# Which of the crystals with the wurtzite structure has the wanted lattice parameter a?

The task is to find, among 8 crystals with the wurtzite structure, a crystal whose lattice parameter a is 4.6274 Å. A deviation of 0.0500 Å is allowed. The calculations use vdW-DF-C09 in SIESTA, one crystal after another.

The mean atomic mass of each candidate is already known. It is listed below.

```
candidate	mean atomic mass (u)
BeTe	68.3
InSb	118.3
InP	72.9
ZnO	40.7
GeS	52.3
AlN	20.5
GaAs	72.3
GaSb	95.7
```

Among crystals with the wurtzite structure, a higher mean atomic mass mostly goes with a larger lattice parameter a. This is known from earlier results, and it guides our choice.

1. Start with AlN. Its lattice parameter a is 3.1257 Å.
2. This is too low. So we pick a crystal with a higher mean atomic mass: GaSb, with 95.7 u. It gives 4.3473 Å.
3. The last two results define a straight line. On it, the target falls at a mean atomic mass of about 112.9 u. InSb comes closest, with 118.3 u, and gives 4.6269 Å.

This crystal meets the target of 4.6274 Å. We stop after three runs.